Looking among 11 crystals of space group R-3m for an elastic constant C13 of 154 GPa within 5 GPa. Elastic constant C13 is calculated for one candidate at a time, with PET-OMAD-S in UPET. Earlier calculations give the volume per atom of each candidate:

```
candidate,volume per atom (Å³)
KLaS2,28.263
Ca2NCl,18.418
Ga6As,23.294
Ba2CuClO2,24.489
Al4C3,11.488
CsLaS2,31.428
TiMoN2,9.558
CdPb3S4,24.082
AlMoN2,8.971
RbLaS2,29.733
LiMoSe2,17.014
```

The choice is guided by earlier results for crystals of space group R-3m: where the volume per atom is larger, the elastic constant C13 is mostly lower. Start with RbLaS2. Its elastic constant C13 is 16 GPa. That is too low, so the next candidate has a smaller volume per atom: LiMoSe2, with 17.014 Å³. It gives 55 GPa. The result is too low, so AlMoN2 follows, its volume per atom smaller at 8.971 Å³. Result 155 GPa. That meets the target. The search ends with this crystal after three runs.